**Adjusting the biaxial strain in the (110) plane until NbAs (I4_1md) has the required in-plane stress**

I looked for the biaxial strain in the (110) plane at which the in-plane stress of NbAs (I4_1md) hits -9.05 GPa (tolerance 0.80 GPa), using PBEsol in GPAW. Runs are only available at -2, -1, +1 and +2 %.

The first run, at -1 %, gives -4.39 GPa. The value is too high, and since more stretching needs more tensile stress, the next run uses -2 %. It gives -9.19 GPa. That is within the tolerance, so the search stops here. Between the runs, exactly -9.05 GPa corresponds to about -1.97 % by interpolation.